Which of 13 crystals with the cubic perovskite structure has a lattice parameter a of 6.04 Å, within 0.09 Å? To find out, I calculated the lattice parameter a for one candidate at a time. I used r2SCAN in VASP 6.6.1. The following table gives the mean atomic mass of each candidate, which is already known.

| candidate | mean atomic mass (u) |
|---|---|
| AlGaO3 | 29 |
| RbCdF3 | 51 |
| SrSiO3 | 33 |
| KHgI3 | 124 |
| LiMgF3 | 18 |
| MgVO3 | 25 |
| SrGeO3 | 42 |
| CaNiH3 | 20 |
| CaZrO3 | 36 |
| NaWO3 | 51 |
| MoPbO3 | 70 |
| KCdI3 | 106 |
| LaMnO3 | 48 |

Earlier results for crystals with the cubic perovskite structure show a trend. Those with a higher mean atomic mass mostly have a larger lattice parameter a. We use this to guide the choice.

1. For the first run, I chose LiMgF3. Its calculated lattice parameter a is 3.84 Å.
2. This is too low. The next choice is KCdI3, which has a higher mean atomic mass of 106 u. Its result is 5.94 Å.
3. Since the value is too low, the search moves to a higher mean atomic mass. The next candidate is KHgI3, with 124 u. It gives 5.98 Å.

The result lies within the tolerance. This crystal is the answer, found after three runs.